The aim is to find the biaxial strain in the (10-10) plane at which the in-plane stress of SiC (wurtzite) reaches -6.02 GPa, within 0.60 GPa. Calculations with PBEsol in VASP are used to answer this. Calculations are available only at the settings -1, -0.5, +0.5 and +1 %.

A first calculation at -0.5 % gives a value of -2.81 GPa. At this stage the value was too high. It is known that more stretching needs more tensile stress. The search therefore turned to -1 %, and the result was -5.71 GPa. This meets the target of -6.02 GPa within the tolerance, and the search concludes after two runs.